Screening crystals of three elements for a target effective electron mass

Goal: among 11 crystals of three elements, find one with an effective electron mass of 0.081 mₑ within 0.020 mₑ. The effective electron mass is computed with optB88-vdW in SIESTA for one candidate after another. For each candidate, the band gap is known from earlier calculations:

```
candidate  structure  band gap (eV)
AlGa2N3        I-4m2          2.320
Cd3Se2S        I-4m2          0.643
CdZnS2         P-3m1          1.036
LiScO2      P4_12_12          4.304
Cs5Br2Cl3       Immm          4.422
SrH4O3        Pmc2_1          4.408
RbNaS3        Cmc2_1          1.108
YAlN2           P3m1          2.025
Sr2NF           R-3m          1.496
Na5Br2Cl3       Immm          4.404
InBN2            R3m          0.824
```

For crystals of three elements, earlier results link a larger band gap to a larger effective electron mass in most cases. That guided which candidate I took.

The first calculation, for Cs5Br2Cl3, gives an effective electron mass of 0.375 mₑ. That is too high, so the next candidate should have a smaller band gap. I chose YAlN2, whose band gap is 2.025 eV. It gives 0.304 mₑ. The value lies above the target, which points to a smaller band gap. The next candidate is Cd3Se2S, with 0.643 eV, and it yields 0.068 mₑ. That is within tolerance of the target, so this is the crystal the search was for.